The question is which of 11 films with (100) faces has an ionisation energy of 7.29 eV, within 0.10 eV. We calculate the ionisation energy with HSE06@PBE in GPAW, one candidate at a time. Just so it's clear, the relaxation of the structures was done earlier, with PBE. The table below lists the band gap for every candidate, taken from earlier calculations.

| candidate | crystal structure | film | band gap (eV) |
|---|---|---|---|
| SnCO4(100) | I-4 | 7.3 Å | 4.18 |
| Mg2ClF3(100) | – | 9 Å, Cl at the surface | 4.68 |
| LiSiNO(100) | Pca2_1 | 7.9 Å | 4.93 |
| Al2GaAs2P(100) | I-4m2 | 8.0 Å | 1.83 |
| Ta2O5(100) | Cmmm | 9.7 Å | 4.11 |
| HfSnO4(100) | Cmmm | 10.3 Å | 2.66 |
| LiBeAs(100) | P4/nmm | 9.4 Å | 1.70 |
| CsClO3(100) | Pmn2_1 | 16.4 Å | 6.56 |
| LiBeP(100) | P4/nmm | 5.4 Å | 1.48 |
| GaInN2(100) | Pmn2_1 | 6.8 Å | 1.79 |
| ZnSiN2(100) | Pna2_1 | 13.2 Å | 3.40 |

We can lean on what is known for films with (100) faces. There, those with a larger band gap have mostly shown a higher ionisation energy, and this guides the choice.

First we calculate ZnSiN2(100). The result is 6.53 eV. The value is below the target, so we move to SnCO4(100), with its larger band gap of 4.18 eV. It gives 9.40 eV. Fitting a straight line through the last two results gives a band gap near 3.61 eV. We pick Ta2O5(100), at 4.11 eV, the nearest one left, and get 7.34 eV. This is close enough to the target of 7.29 eV, so the search can stop with this crystal.